# Which strain along [010] under uniaxial stress gives Al2Ga2SbAs3 (Amm2) the band gap we want?

Using BLYP+D3(BJ) in SIESTA, I look for the strain along [010] under uniaxial stress at which the band gap of Al2Ga2SbAs3 (Amm2) equals 0.372 eV, within 0.004 eV. I can only run the calculations at -0.75, 0, +0.75 and +1.5 %, so the answer must be picked from these settings.

At 0 %, the first result is 0.434 eV. Since the result is too high and one run shows no direction, I add a run at -0.75 %. It gives 0.460 eV. I fit a straight line to the last two runs and read off about +1.79 %. The run at +1.5 %, the nearest available setting, gives 0.373 eV. That is within the tolerance, which ends the search.